## Finding the strain along [001] under uniaxial stress that gives TaW3 (Ama2) a target density

The task is to find the strain along [001] under uniaxial stress that puts the density of TaW3 (Ama2) at 17.92 g/cm³, with a tolerance of 0.01 g/cm³. We calculate with PET-OMat-S, using UPET. The available settings are 0, +0.75, +1.5 and +2.25 %. There are no runs at any other setting.

At 0 %, the result is 17.96 g/cm³. We know that stretching a crystal usually lowers its density. With the current value too high, that points to +1.5 %, and the run there gives 17.87 g/cm³.

A linear estimate from the last two runs gives about +0.67 %. The closest available setting is +0.75 %, and it gives 17.92 g/cm³. +0.75 % gives 17.92 g/cm³, which meets the target of 17.92 g/cm³. That took three runs.